### Search over pressure for a target minimum direct gap of ZrZnAl2N4 (Pm)

For ZrZnAl2N4 (Pm), the pressure is varied until the minimum direct gap comes to 2.58 eV, within 0.01 eV. The calculations use PBEsol in GPAW. Calculations are limited to 0, 3, 6 and 9 GPa.

Run 1, at 3 GPa: 2.52 eV. This is under the target. A second point is needed to see which way to move, so the next run is at 6 GPa: 2.58 eV. This matches the target within tolerance. Two runs in total.